Among 9 crystals of space group Imm2 that contain oxygen, which one has a band gap close to 3.9 eV? We accept anything within 0.2 eV. Each run is a PBEsol calculation in the unnamed plane-wave code.

Here is the formation energy of each candidate. We know these from earlier calculations.

```
candidate	formation energy (eV/atom)
Mg2CdWO6	-2.0217
BaHf2PbO6	-2.9962
SrHfAl2O6	-3.1357
SrHf2PbO6	-2.9970
CaHf2PbO6	-2.9815
Hf2Ti4TaNbO16	-3.0976
LuYAl2O6	-3.3672
Ba3In2S3O3	-1.7259
KYCrO3	-2.1637
```

Among crystals of space group Imm2 that contain oxygen, earlier results link the two properties. A higher formation energy mostly comes with a smaller band gap. That guides the next choice.

1. The search begins with KYCrO3. Its band gap is 0.0 eV.
2. Below target. We go to LuYAl2O6, with its lower formation energy of −3.3672 eV/atom, and get 4.5 eV.
3. Draw a straight line through the last two results. It puts the target at a formation energy of about −3.2067 eV/atom. Of the crystals left, SrHfAl2O6 comes nearest, at −3.1357 eV/atom. It gives 4.0 eV.

This meets 3.9 eV within the tolerance. So the search has found its crystal.